## Maximum zone-centre phonon frequency without LO shift of crystals of three elements and selection of a candidate

Among 12 crystals of three elements, a crystal with a maximum zone-centre phonon frequency without LO shift of 1049 cm⁻¹ ± 20 cm⁻¹ is sought. Candidates are calculated one after another using UPET at the PET-MAD-S 1.6+D3(BJ) level. For guidance, the mean atomic mass of every candidate, known in advance, is tabulated below.

```
candidate	mean atomic mass (u)
Sn4SeS7 (Pm)	64.9
HfPtGe (half-Heusler)	148.7
ZnSnO3 (R3m)	46.4
ZnSnN2 (R3m)	53.0
Si2N2O (Cmc2_1)	20.0
Ga4InAs5 (I-4)	76.8
BaSrBi (Imm2)	144.6
Al2PN (Pmc2_1)	24.7
Hf3Se2S4 (C2/m)	91.3
Ga5InTe6 (Cm)	102.4
Al3Ga5S8 (P3m1)	42.9
YGaSb2 (P3m1)	100.5
```

Among crystals of three elements, a higher mean atomic mass has mostly been found together with a lower maximum zone-centre phonon frequency without LO shift in earlier results, and the search is guided accordingly. BaSrBi was calculated first and yielded 115 cm⁻¹. As the last result is too low, Si2N2O, with a lower mean atomic mass (20.0 u), was calculated next and gave 1061 cm⁻¹. The result lies within the tolerance, and the crystal is taken as the one that was looked for.